My aim was to find the thickness of a film with (0001) faces for which the band gap of AlGaO3 (R-3) comes to 3.759 eV with an accuracy of 0.020 eV. I did this with PBE in GPAW. For the geometry of each crystal I used structures relaxed earlier with PBEsol. I could only run the calculations at 4.4, 8.8, 13.3 and 17.7 Å.

At 13.3 Å, where I began, the value came out as 3.802 eV. The first result was too high. To see which direction would bring it down, I also calculated at 4.4 Å and got 2.840 eV.

Between 4.4 Å and 13.3 Å the result passes the target, so I ran 8.8 Å next. This gave 3.750 eV. The result is within the tolerance, which ended the search after three runs.